Finding the share of Hf replaced by Zr that gives Hf3CN2 (P2_1/m) a chosen mean nearest-neighbour distance

My aim was to find the share of Hf replaced by Zr for which the mean nearest-neighbour distance of Hf3CN2 (P2_1/m) comes to 2.2483 Å with an accuracy of 0.0020 Å. I did this with PBEsol in VASP. Runs were possible only at 0, 33.3, 50, 83.3 and 100 %, so I had to choose from these values.

At 100 %, where I began, the value came out as 2.2817 Å. Since I had started at one end of the range and the result was too high, I could only move in one direction. I chose 50 % next, and it gave 2.2645 Å. A straight line through the last two runs reaches the target at about 3 %. The nearest setting I could use was 0 %, and it gave 2.2474 Å. Since this lies within the tolerance, I took it as the final result and stopped.